The aim is to find which of 8 crystals of space group Pnma has a density of 3.552 g/cm³, within 0.200 g/cm³. The density is calculated with MACE-MPA-0 in MACE 0.3.16, one candidate at a time. The following table lists the candidates together with their known mean atomic mass.

| candidate | mean atomic mass (u) |
|---|---|
| CaSeO3 | 33 |
| CoGe | 66 |
| MgAuP | 84 |
| K2Te | 69 |
| IrGe | 132 |
| AgAsS | 72 |
| LuYO3 | 62 |
| RhGe | 88 |

The search is guided by a trend seen in earlier results for crystals of space group Pnma, where a higher mean atomic mass mostly comes with a higher density. For CoGe, the first candidate, the result is 8.250 g/cm³. Since the last result is too high, CaSeO3 is chosen next for its lower mean atomic mass of 33 u. The calculation gives 3.687 g/cm³. This is the crystal the search was looking for, so no further candidates need to be checked.